**Search among crystals that contain boron for a target elastic constant C33**

This search looks among 14 crystals that contain boron for an elastic constant C33 of 72.09 GPa, within 10.00 GPa, calculating one candidate at a time with PET-OMAD-S in UPET 0.3.1.

Each candidate's mean nearest-neighbour distance, known from earlier calculations, is given in the following table.

| candidate | structure | mean nearest-neighbour distance (Å) |
|---|---|---|
| YCo2B2 | I4/mmm | 2.155 |
| InBPN | R3m | 1.808 |
| AlB5N6 | P3m1 | 1.575 |
| WB2 | P6/mmm | 1.960 |
| Cd3Sn3B2C2 | P-6m2 | 2.299 |
| HfTiB2 | R-3m | 2.293 |
| Mg3ScB8 | P6/mmm | 2.007 |
| GaB2SbP2 | P3m1 | 2.103 |
| InSiB | P6_3/mmc | 2.386 |
| GaCu2BS4 | I-4 | 2.064 |
| CaSiBN | P4/nmm | 1.849 |
| AlBO3 | R-3c | 1.491 |
| Sr2BIN2 | R-3m | 2.083 |
| MgSc3B8 | P6/mmm | 2.030 |

For crystals that contain boron, earlier results indicate that the elastic constant C33 is mostly lower where the mean nearest-neighbour distance is larger, which informs the choice of candidate. First, InBPN is calculated, giving 298.89 GPa. GaB2SbP2 follows, as its mean nearest-neighbour distance of 2.103 Å is larger and the last result was too high. The result is 235.15 GPa. Since the result is too high, HfTiB2 is chosen for its larger mean nearest-neighbour distance (2.293 Å). It gives 201.47 GPa. Too high. Next comes InSiB, whose mean nearest-neighbour distance is larger at 2.386 Å, and it gives 67.25 GPa. The search is complete, since this crystal's result is within the tolerance.